The task is to find, among 9 crystals of space group P6mm that contain nitrogen, a crystal whose density is 11.0 g/cm³. A deviation of 0.2 g/cm³ is allowed. The calculations use PBE in the unnamed code, one crystal after another. We start from the mean atomic mass, which is known for all candidates:

```
candidate  mean atomic mass (u)
Sc2AlN2                    29.0
LaYN2                      64.0
Ta3B2N                     96.4
Ga3SbN2                    59.8
B6N                        11.3
Y3NbN4                     52.0
GaInN                      66.2
Mg3ZrN                     35.6
Sc3BN2                     28.9
```

What do earlier results tell us? For crystals of space group P6mm that contain nitrogen, the density is mostly higher when the mean atomic mass is higher. We pick candidates with this in mind.

The search begins with Mg3ZrN, which gives 1.9 g/cm³.

Too low. We move to a higher mean atomic mass and choose Ta3B2N (96.4 u). This gives 11.0 g/cm³.

The search ends here, since this crystal is the one we looked for.